### Finding the strain along [11-20] under uniaxial stress that gives SnS2 (P6_3mc) a wanted density

Using MACE-MPA-0+D3(BJ) in MACE 0.3.16, the density of SnS2 (P6_3mc) is calculated at several values of the strain along [11-20] under uniaxial stress until it comes to 4.544 g/cm³, within 0.004 g/cm³. Only the following settings can be run: -2, -1, 0, +1 and +2 %.

A first calculation at -2 % gives 4.605 g/cm³. The value so far is too high. Since stretching a crystal usually lowers its density, the next setting should lie on the side that corrects this, so the next run uses -1 %. It gives 4.583 g/cm³. A linear estimate through the two latest runs points to about +0.8 %. Taking the nearest setting, +1 %, we obtain 4.542 g/cm³. This is within the tolerance, so the search stops here.